At what biaxial strain in the (0001) plane does the volume per atom of CdZnS2 (P3m1) reach 22.70 Å³, within 0.04 Å³? To be settled by Stillinger-Weber calculations in LAMMPS. Calculations are limited to the settings -1, 0, +1 and +2 %.

Run 1, at 0 %, gives 22.16 Å³.
+2 % next, because the value is too low and stretching a crystal usually gives it more volume. Result: 22.72 Å³.
This is close enough to 22.70 Å³, so the search ends here, after two runs.
The runs, interpolated, would give exactly 22.70 Å³ at about +1.93 %.